At which biaxial strain in the (0001) plane does the in-plane stress of MgZnTe2 (P3m1) reach −1.40 GPa, within 0.10 GPa? Calculations with PBE+D3(BJ) in Quantum ESPRESSO 7.5 answer this. Calculations can only be carried out at the following settings: -1.6, -0.8, +0.8 and +1.6 %.

The first run, at +1.6 %, gives 1.26 GPa. The value so far is too high. Since more stretching needs more tensile stress, the next setting to try is +0.8 %, which gives 0.66 GPa. From a straight line through the two latest points, the target should be near −1.95 %. At −1.6 %, the nearest possible setting, we get −1.33 GPa. This meets the target of −1.40 GPa within the tolerance, and the search ends.